**A search for a given formation energy among crystals of space group C2/m**

In this exercise, the formation energy of 14 crystals of space group C2/m is calculated one at a time with LDA in CP2K 2026.2 until one comes within 0.08 eV/atom of -0.85 eV/atom.

Before starting, look at the mean nearest-neighbour distance of the candidates, which earlier calculations provide:

```
candidate     mean nearest-neighbour distance (Å)
YSc2AlN4                                     2.17
Mg2Zn2SiGeS8                                 2.34
GaInSbP                                      2.75
MgBi2O6                                      2.03
MgSb2O6                                      1.94
ZrO2                                         1.99
ScAl2In2N5                                   2.10
GaB2N3                                       1.49
YSc6InN8                                     2.21
ZrTiN2                                       2.13
CdSnI4                                       3.01
Cd3Te2Se                                     2.87
MgAs2O6                                      1.73
Bi4Te3S3                                     2.85
```

Earlier results for crystals of space group C2/m show that those with a larger mean nearest-neighbour distance mostly have a higher formation energy, and this guides the choice. As a first candidate, MgAs2O6 gives -1.56 eV/atom. Since the result is too low, we pick a crystal with a larger mean nearest-neighbour distance, namely MgBi2O6 (2.03 Å), and get -1.13 eV/atom. From a linear estimate based on the last two results, the target lies near a mean nearest-neighbour distance of 2.23 Å. We take YSc6InN8 (2.21 Å) and get -2.03 eV/atom. Moving to YSc6InN8 took the value away from the target. Since mean nearest-neighbour distance does not tell the whole story, the search continues. With the value below the target, GaInSbP is chosen for its larger mean nearest-neighbour distance of 2.75 Å. It yields 0.09 eV/atom. Next, a linear estimate from the last two results gives a mean nearest-neighbour distance of about 2.51 Å, so Mg2Zn2SiGeS8 (2.34 Å) is calculated. It gives -0.79 eV/atom. Since the result lies within the tolerance, the search is over and this crystal is the one sought.